Which of 10 rubidium-doped crystals has a maximum gap near the Fermi level of 3.13 eV, within 0.05 eV? The maximum gap near the Fermi level is calculated with PBEsol in Quantum ESPRESSO for one candidate at a time. Previous calculations provide the change in volume per atom for all candidates.

| candidate | crystal structure | defect | change in volume (%) |
|---|---|---|---|
| BaTiO3 | P4mm | Rb-doped, cell of 40 atoms | 0.991 |
| KH | rock salt | Rb-doped, cell of 32 atoms | 1.522 |
| K3GaO3 | C2/m | Rb-doped, cell of 28 atoms | 1.076 |
| CsCdF3 | cubic perovskite | Rb-doped, cell of 40 atoms | -0.443 |
| K4ZnAsP | R3m | Rb-doped, cell of 28 atoms | 0.714 |
| K3TaO8 | I-42m | Rb-doped, cell of 24 atoms | 2.317 |
| Ba2ZrPbO6 | Fm-3m | Rb-doped, cell of 40 atoms | 0.223 |
| SrTiO3 | cubic perovskite | Rb-doped, cell of 40 atoms | 0.610 |
| KCl | rock salt | Rb-doped, cell of 32 atoms | 1.056 |
| K3NbO8 | I-42m | Rb-doped, cell of 48 atoms | 1.179 |

Previous results for rubidium-doped crystals show change in volume per atom and maximum gap near the Fermi level rising mostly together, those with a larger change in volume per atom having a larger maximum gap near the Fermi level. This guides the selection.

The calculation for the first candidate, Rb-doped K3TaO8, yields 3.22 eV. To bring the value down, a crystal with a smaller change in volume per atom is needed. Rb-doped KH, with 1.522 %, gives 3.16 eV. It is thus the crystal that was looked for.